Looking for the biaxial strain in the (001) plane that gives SiGeN2O (Cm) the wanted minimum direct gap

Task: tune the biaxial strain in the (001) plane until SiGeN2O (Cm) has a minimum direct gap of 3.542 eV, within 0.020 eV. All runs are LDA in GPAW. The structures used here were relaxed with PBEsol first. The available settings are limited to -1, 0, +1 and +2 %, and the answer must be sought among these.

We started at -1 % and got 3.668 eV. Since the first run already used an extreme setting and its value was too high, the search can only move one way. +1 % is next and gives 3.412 eV. From a straight line through the two latest results, the target should be near 0.0 %. At 0 %, the closest option, the result is 3.533 eV. This falls within the tolerance of the target, and the search ends after three runs.

Below is the full list of runs described above, kept in run order.

```
strain (%),minimum direct gap (eV)
-1,3.668
1,3.412
0,3.533
```